## The thickness of a film with (100) faces at which SnO2 (rutile) attains a prescribed mean nearest-neighbour distance

The mean nearest-neighbour distance of SnO2 (rutile) is to be brought to 2.046 Å, within 0.001 Å, by choosing the thickness of a film with (100) faces. Calculations use PBEsol in Quantum ESPRESSO. Only the settings 4.8, 7.2, 9.5 and 11.9 Å are available for calculation.

Starting at 4.8 Å, the result is 2.019 Å. At the starting setting, which lies at one end of the range, the value came out too low. All remaining candidates lie on one side of this setting. Of these, 9.5 Å was run next. Its result is 2.041 Å. The direction was right, but the step was short. At 11.9 Å, further on, the result is 2.047 Å. The deviation from 2.046 Å is within the tolerance. In total, the search took three runs.